Using r2SCAN in the unnamed code, we look for the share of Ge replaced by Si that brings the mean nearest-neighbour distance of Ge3Sn3N8 (Imm2) to 1.914 Å, within 0.005 Å. Here the calculation accepts only a few settings, namely 0, 33.3, 66.7 and 100 %.

At 0 %, our first run yields 1.993 Å.

Our first choice is the setting at one end of the range, and the result is too high. Only one side is left to search. We continue with 66.7 %, which gives 1.912 Å. We are now within the tolerance, so no further run is needed. The search takes two runs in total.